At what strain along [100] under uniaxial stress does the density of states near the Fermi level of Al3NiPtMo (Amm2) come to 0.690 states/eV per atom, within 0.006 states/eV per atom? To answer this, we carried out PBEsol calculations with CP2K 2026.2. All structures were taken from an earlier relaxation with r2SCAN. The setting can take only the values -2.4, -1.2, 0, +1.2 and +2.4 %, and no other values were available for the calculations.

At 0 %, the first calculation yields 0.653 states/eV per atom.
Because the value is too low and one run gives no direction, we made a second run at −2.4 %. This yields 0.713 states/eV per atom.
A straight line through the last two runs reaches the target at about −1.5 %. The nearest available setting is −1.2 %, which gives 0.687 states/eV per atom.
This is within the tolerance of the target, and the search ends here.